A target formation energy among crystals that contain hafnium

This search runs through 10 crystals that contain hafnium one by one. It stops at a formation energy of -1.8373 eV/atom, within 0.1000 eV/atom. All calculations use r2SCAN in VASP. The mean nearest-neighbour distance of every candidate is known from earlier calculations. It is listed below.

<table>
<tr><th>candidate</th><th>mean nearest-neighbour distance (Å)</th></tr>
<tr><td>ZrHfV4 (Pmma)</td><td>2.65</td></tr>
<tr><td>HfNiIr2Si4 (Pm)</td><td>2.38</td></tr>
<tr><td>Sr2LaHfO6 (Fm-3m)</td><td>2.27</td></tr>
<tr><td>HfTiC (R3m)</td><td>2.17</td></tr>
<tr><td>HfVCN (I-4m2)</td><td>2.14</td></tr>
<tr><td>Hf2Nb3C5 (R-3m)</td><td>2.26</td></tr>
<tr><td>HfSi2SnO8 (Fmm2)</td><td>1.71</td></tr>
<tr><td>Hf4CN2 (I-4m2)</td><td>2.23</td></tr>
<tr><td>HfW2Si3Ge3 (I4mm)</td><td>2.66</td></tr>
<tr><td>HfMo2CN2 (P3m1)</td><td>2.17</td></tr>
</table>

For crystals that contain hafnium, mean nearest-neighbour distance and formation energy tend to rise together. Earlier results show a larger mean nearest-neighbour distance mostly paired with a higher formation energy. This steers the choice.

First up: HfNiIr2Si4, with a calculated formation energy of -0.5400 eV/atom. The result exceeds the target. So the search moves to a smaller mean nearest-neighbour distance, picking HfVCN (2.14 Å). The result is -1.1681 eV/atom. That is too high. The next candidate has a smaller mean nearest-neighbour distance: HfSi2SnO8, at 1.71 Å. It gives -2.7076 eV/atom. The search is complete, with three runs made in total. It did not find the wanted crystal. Its mean nearest-neighbour distance should be between 1.71 Å and 2.14 Å, judging by the results and the search rule. The untried candidates all lie outside that range. HfVCN's result of -1.1681 eV/atom was the closest.